The aim is to find the biaxial strain in the (001) plane at which the strain normal to the plane of MgCdSn2O6 (Pmn2_1) reaches −0.6 %, within 0.1 %. This is determined by calculations with MACE-MPA-0 in MACE. Runs are restricted to the settings -1.5, -0.75, +0.75 and +1.5 %.

The initial run is made at −1.5 % and gives 1.3 %. At this stage the result was too high. It is known that a crystal that is stretched in a plane usually gets thinner across it. Accordingly, the search moved to −0.75 %, where the calculated value was 0.6 %.

A linear estimate from the last two runs places the target near +0.54 %. The closest available setting is +0.75 %, which gives −0.6 %. This satisfies the tolerance. In total the search comprised three runs.